**Search over biaxial strain in the (0001) plane for a wanted density of Hg2TeS (P3m1)**

What biaxial strain in the (0001) plane brings the density of Hg2TeS (P3m1) to 7.880 g/cm³, within 0.020 g/cm³? This was settled by calculations with PBEsol, using GPAW. No runs can be made at settings other than -2, -1, 0, +1 and +2 %.

A first run was made at 0 % and gave 7.793 g/cm³. So far the value is too low. The next setting, −1 %, was picked on the side indicated by the fact that stretching a crystal usually lowers its density, and it gave 7.879 g/cm³. The target of 7.880 g/cm³ is met within the tolerance, so no further runs were needed.